### Dependence of the band gap of GaAs (wurtzite) on thickness of a film with (10-10) faces

At which thickness of a film with (10-10) faces does the band gap of GaAs (wurtzite) come to 1.69 eV, within a tolerance of 0.04 eV? This is established through calculations with PBE using VASP. Prior to these calculations, the structures were relaxed with PBEsol. Calculations can be performed only at the following settings: 3.5, 6.9, 10.4 and 13.8 Å.

The first run, at 10.4 Å, gives 0.98 eV.

The value falls short of the target, but one run gives no indication of the direction to take. A second run at 13.8 Å gives 0.83 eV.

The previous run departed further from the target. The search accordingly continues at 6.9 Å, in the opposite direction, and returns 1.08 eV.

The last run approached the target but did not reach it. Continuing in the same direction, a calculation at 3.5 Å returns 1.71 eV.

This value lies within the tolerance, and the search concludes.